Goal: find one of 12 crystals of four elements with a mean nearest-neighbour distance of 1.79 Å, within 0.04 Å. Candidates are calculated one by one with MACE-MPA-0 in MACE. Candidates and their known mean atomic mass:

```
candidate          mean atomic mass (u)
ZrTaNbO6 (P3m1)                    51.2
AlGa5As2P4 (Cm)                    54.1
Si3GeSn2N8 (Pm)                    36.2
ScPb2PS6 (Fm-3m)                   68.3
ZrTaNb2N4 (P3m1)                   64.3
SrCaTiO4 (I4mm)                    34.2
LaNdB4C4 (P4/m)                    37.4
Zr2Nb4C3N3 (P3m1)                  52.7
NaTi2BiO6 (C2/m)                   42.4
Mg4CdHgAs4 (Pm)                    71.0
TiTaCuRu (F-43m)                   98.4
BaCoSO (Cmcm)                      61.1
```

The choice follows a trend seen in earlier results for crystals of four elements. When the mean atomic mass is higher, the mean nearest-neighbour distance is mostly larger too.

Candidate 1 is AlGa5As2P4, with a result of 2.39 Å. The result is above the target. Next is Si3GeSn2N8, whose mean atomic mass is lower, at 36.2 u. It gives 1.81 Å. This crystal is the match. The search took two runs.